Search among films with (100) faces that contain platinum for a given work function

Target: a work function of 2.6 eV, within 0.1 eV, among 13 films with (100) faces that contain platinum. Each candidate is calculated in turn with PBEsol in GPAW.

The candidates and their mean nearest-neighbour distance, taken from earlier calculations:

```
candidate      crystal structure                     film  mean nearest-neighbour distance (Å)
PtIrSiGe(100)             Pmn2_1                   10.8 Å                                 2.40
AlPt4Si3(100)                  –  11 Å, Al at the surface                                 2.41
YPt(100)                    Pnma                   10.4 Å                                 2.83
PtIrSi2(100)              Pmn2_1                    7.1 Å                                 2.35
NiPtGe2(100)              Pmn2_1                    5.4 Å                                 2.37
PtSi(100)                      –  11 Å, Si at the surface                                 2.40
Pt2SiGe(100)              Pmn2_1                    5.4 Å                                 2.41
PtF4(100)                   Fdd2                   11.6 Å                                 1.89
PtGe4(100)                P4/nbm                   12.0 Å                                 2.53
Pt2Ge3(100)                 Pnma                    8.2 Å                                 2.46
TiPtSi2(100)              Pmn2_1                    5.3 Å                                 2.47
Al4CuPt(100)                I422                    9.1 Å                                 2.50
SrPtGe3(100)                I4mm                    9.0 Å                                 2.63
```

Previous results for films with (100) faces that contain platinum indicate that a larger mean nearest-neighbour distance mostly comes with a smaller work function. Candidates were chosen with this in mind.

PtSi(100) is calculated first. Its work function comes out as 5.0 eV. Above target, so the next candidate has a larger mean nearest-neighbour distance: SrPtGe3(100) at 2.63 Å, giving 4.0 eV. Since the last value exceeds the target, a candidate with a larger mean nearest-neighbour distance is chosen. YPt(100) (2.83 Å) gives 2.6 eV. This crystal meets the target. The search was completed in three runs.